**Screening of crystals of the CsCl type for a given density**

From a set of 13 crystals of the CsCl type, a crystal with a density of 6.575 g/cm³, within 0.300 g/cm³, is to be found. For this, r2SCAN+rVV10 calculations in VASP are carried out on one candidate after another.

For all candidates, the mean atomic mass is available beforehand, as listed below.

| candidate | mean atomic mass (u) |
|---|---|
| RbAu | 141.2 |
| RuGe | 86.8 |
| FeCo | 57.4 |
| LiAu | 102.0 |
| SiSn | 73.4 |
| ScPt | 120.0 |
| CoPd | 82.7 |
| CsAu | 164.9 |
| YCd | 100.7 |
| TiCo | 53.4 |
| WMo | 139.9 |
| LuAu | 186.0 |
| VCr | 51.5 |

Earlier results show a trend for crystals of the CsCl type: those with a higher mean atomic mass mostly have a higher density. Candidates are chosen with this in mind.

For LiAu, the first candidate, the result is 11.568 g/cm³. As the value is too high, a candidate with a lower mean atomic mass is selected, namely TiCo, with 53.4 u. Its result is 6.694 g/cm³. This lies within the tolerance, and the crystal is accordingly the one being looked for.